The task is to find the pressure at which CsPbBr2Cl (P4/mmm) has a change in volume per atom of -6.934 %, within 0.200 %. The runs use WC in SIESTA 5.4.2. The set of possible settings is fixed. It consists of 0.5, 1, 1.5 and 2 GPa.

The first run is at 0.5 GPa. It gives -2.019 %. The first run used a setting at one end of the range. Its result was too high. Only settings on one side remain. The next run uses 1.5 GPa and gives -5.404 %. Draw a straight line through the last two results. It meets the target at roughly 1.95 GPa. Next run: 2 GPa, giving -6.927 %. The tolerance is met. The search stops here.